We look for the biaxial strain in the (100) plane that brings the in-plane stress of BiVO4 (I4_1/amd) to 1.90 GPa (tolerance 0.40 GPa), using MACE-MPA-0 in MACE 0.3.16. Runs are possible only at -1.6, -0.8, +0.8 and +1.6 %.

We start at −0.8 % and get −2.24 GPa.
The value so far is too low. Since more stretching needs more tensile stress, the next run uses +0.8 %. It gives 2.01 GPa.
The value falls within the tolerance. No further run is needed.
By interpolation between the runs, exactly 1.90 GPa would lie near +0.759 %.